Among 11 single layers, a crystal with an in-plane Young's modulus of 134.5 N/m, within 4.0 N/m, is sought. Candidates are calculated one after the other with PET-MAD-S 1.6+D3(BJ) in UPET 0.3.1.

Earlier calculations provide the mean nearest-neighbour distance of every candidate, as shown below.

```
candidate  mean nearest-neighbour distance (Å)
Sn2Se3S                                   2.65
GeBrN                                     2.15
PtSnSe4                                   2.55
ZrBrN                                     2.34
BiClO                                     2.56
Sb2Se2O                                   2.50
ZrHf2S6                                   2.55
Bi2Se2O                                   2.58
YClO                                      2.49
PtSnTe4                                   2.74
ZrHfSnS6                                  2.56
```

For single layers, it is known from earlier results that a larger mean nearest-neighbour distance mostly goes with a lower in-plane Young's modulus. Candidates are chosen with this in mind.

A first calculation was made for PtSnSe4, giving 65.8 N/m. The value is too low. The search moves to a smaller mean nearest-neighbour distance. For ZrBrN, with 2.34 Å, the result is 132.2 N/m. The target of 134.5 N/m is met by this crystal, so the search is ended here.